The task is to pick, from 8 films that contain germanium, a crystal with a work function of 4.539 eV within 0.020 eV. We calculate the work function with PBE in GPAW 26.7.0, one candidate at a time.

Earlier calculations provide the mean nearest-neighbour distance of each candidate, and we list these values here.

```
candidate        crystal structure                     film  mean nearest-neighbour distance (Å)
W3Si4Ge2(010)                 C2/m                    9.2 Å                               2.5534
CoGe2(10-10)             CdI2 type                    5.3 Å                               2.3966
Si2Ge3Pb(11-20)               P3m1                    6.2 Å                               2.4754
HfTaNbGe6(001)                   –  14 Å, Hf at the surface                               2.6943
GeSn(100)                     Fmmm                    8.2 Å                               2.7259
NaAlGe(100)                 P4/nmm                    8.4 Å                               2.7573
ScVGe4(110)                   F222                    8.8 Å                               2.5748
MnGeSn(100)                 P4/nmm                    6.5 Å                               2.5743
```

Earlier results for films that contain germanium show that those with a larger mean nearest-neighbour distance mostly have a smaller work function. This guides the choice of the next candidate.

A first calculation for NaAlGe(100) yields a work function of 3.252 eV. Being below the target, this points to a smaller mean nearest-neighbour distance, so we try CoGe2(10-10) at 2.3966 Å. It yields 4.546 eV. It matches the target of 4.539 eV, and the search stops with this crystal.